# Finding the pressure that gives KLaO2 (R-3m) a chosen minimum direct gap

Calculations with AM05 in VASP 6.6.1 are used to answer one question: at which pressure does KLaO2 (R-3m) reach a minimum direct gap of 3.602 eV, within 0.010 eV? Not every setting can be computed. The runs are limited to 0, 2.5, 5 and 7.5 GPa.

The first run, at 5 GPa, gives 3.693 eV. The result is too high, but one point alone does not show the direction. A second run at 7.5 GPa gives 3.606 eV. This is within the tolerance of the target, so the search ends after two runs.